The aim is to find the pressure at which NbMo (Cmmm) has a Fermi velocity of 7.9 ×10⁵ m/s, within 0.1 ×10⁵ m/s. The runs were made with PBE in VASP 6.6.1. Calculations can be run only at the settings 0, 4, 8 and 16 GPa, so the answer has to be taken from among these values.

A first run is made at 0 GPa. It gives 7.5 ×10⁵ m/s. The search began at the edge of the available settings, where the result came out too low. This leaves one direction open, and the run with 4 GPa gives 7.7 ×10⁵ m/s. Drawing a straight line through the two latest points puts the target at roughly 8.0 GPa. At 8 GPa, the nearest available setting, the result is 7.9 ×10⁵ m/s. The result lies within the tolerance, and the search stops here.